At which strain along [001] under uniaxial stress does ZrC (rock salt) attain a density of 6.88 g/cm³, within a tolerance of 0.01 g/cm³? Calculations with LDA in CP2K are used to answer this. The set of admissible settings is restricted to 0, +1.5, +3 and +4.5 %.

An initial calculation at +4.5 % yields 6.69 g/cm³. The present value is too low. As stretching a crystal usually lowers its density, the appropriate next setting is +3 %. The calculation at this setting gives 6.76 g/cm³. On a linear estimate from the last two runs, the target lies near +0.4 %. The closest setting available is 0 %, and the result there is 6.89 g/cm³. The result matches the target within the tolerance, and the workflow stops after three runs.